# Screening point defects in crystals that contain selenium by defect formation energy

Using LDA in Quantum ESPRESSO 7.5, we searched among 8 point defects in crystals that contain selenium for one whose defect formation energy is 2.080 eV, allowing a deviation of 0.100 eV, and calculated the candidates one by one. The outward shift of the neighbours of each candidate is known from earlier calculations and is listed in the table below.

| candidate | crystal structure | defect | mean outward shift of neighbours (Å) |
|---|---|---|---|
| MoTeSe | P-3m1 | Te-on-Se antisite, +1.2% biaxial strain in the (0001) plane, cell of 24 atoms | 0.1 |
| Zn4SeS3 | P3m1 | Zn vacancy (site 1 of 4), cell of 31 atoms | -0.1 |
| Sn2Pb3TeSe4 | I4mm | Pb vacancy (next to 5 Se and 1 Te), cell of 29 atoms | 0.0 |
| Sn6Te2SeS3 | C2/m | Se-on-S antisite (site 2 of 2), cell of 24 atoms | 0.1 |
| CdHgSeS | P3m1 | Hg vacancy, cell of 35 atoms | -0.3 |
| NbSe2 | – | Se vacancy, sheet, cell of 35 atoms | 0.3 |
| MoSeS | P6_3mc | Se vacancy, cell of 23 atoms | 0.0 |
| Cd2SeS | Pmn2_1 | Se-on-S antisite, cell of 32 atoms | 0.1 |

Among point defects in crystals that contain selenium, a larger outward shift of the neighbours has generally gone together with a lower defect formation energy in earlier results, so the search was steered accordingly. We began with the Se-on-S antisite in Sn6Te2SeS3 and obtained a defect formation energy of 0.239 eV. As that fell short of the target, the Zn vacancy in Zn4SeS3 followed, a crystal with a smaller outward shift of the neighbours (-0.1 Å), and it gave 3.761 eV. That was higher than wanted, so the search continued with the Pb vacancy in Sn2Pb3TeSe4, which has a larger outward shift of the neighbours at 0.0 Å. Its result was 2.131 eV. With this result the sought crystal had been found, and no further candidates were examined.